The search is for a crystal among 11 crystals of space group P-6m2 whose effective hole mass is 3.6 mₑ, within 0.1 mₑ. Candidates are calculated one at a time with r2SCAN in VASP.

For each candidate the band gap is already known from earlier work of this kind and appears in the table that follows.

```
candidate   band gap (eV)
Sc2AlGaO6            3.79
Pb4Se3S              1.46
RbPb2AsBr2           0.41
Al2AgAuO4            0.76
CuAgBi2O4            0.72
Y2MgTe4              1.33
HgPb5S6              0.42
La2LuAlO6            3.84
Ca3Te2Se             2.03
Ca5ZnO6              2.75
BeIn2P2S             0.47
```

Previous results for crystals of space group P-6m2 show band gap and effective hole mass rising mostly together, those with a larger band gap having a larger effective hole mass. This guides the selection.

1. The search starts with CuAgBi2O4, which gives 1.6 mₑ.
2. Since the value is too low, Ca5ZnO6 is chosen next for its larger band gap of 2.75 eV. It yields 3.6 mₑ.

The value matches 3.6 mₑ within the tolerance, so this is the crystal sought.